## Crystals that contain sulfur: selection by minimum direct gap

Search among 12 crystals that contain sulfur for a minimum direct gap of 1.46 eV (tolerance 0.07 eV). Each candidate run separately, r2SCAN in VASP.

Listed below: candidates and mean atomic mass (known beforehand).

```
candidate	mean atomic mass (u)
Ta3VS10 (Amm2)	65
In5PS4Cl2 (Amm2)	67
ScAl2GaS6 (R3)	36
Cd4TeSeS2 (Cm)	90
Zn2HgSeS2 (P3m1)	79
Cd6SeS5 (P3m1)	76
SrSnS3 (P6_3mc)	61
In4SeC2S (I-4)	74
Pb6SeS5 (P-3m1)	124
SrCu2S2 (I4/mmm)	56
SrCaS2 (P4/mmm)	48
ZnS (NiAs type)	49
```

Previous results for crystals that contain sulfur: higher mean atomic mass, mostly smaller minimum direct gap. Used to order the candidates.

1. Run 1, SrCaS2: minimum direct gap 2.85 eV.
2. Above target. The next candidate, Cd4TeSeS2, has a higher mean atomic mass of 90 u and returns 0.87 eV.
3. From the last two results, linearly, target at mean atomic mass ≈ 77 u. Cd6SeS5 comes closest with 76 u and gives 1.26 eV.
4. Linear estimate puts the mean atomic mass at about 69 u, so In5PS4Cl2 (67 u) is next. It gives 1.16 eV.
5. Against the heuristic: In5PS4Cl2 is further from the target. Mean atomic mass is not all that counts. Continuing. To bring the result up, SrCu2S2 is calculated next, with a lower mean atomic mass of 56 u. It gives 1.43 eV.

That meets the target of 1.46 eV, so this crystal is the one looked for. Stopped after five runs.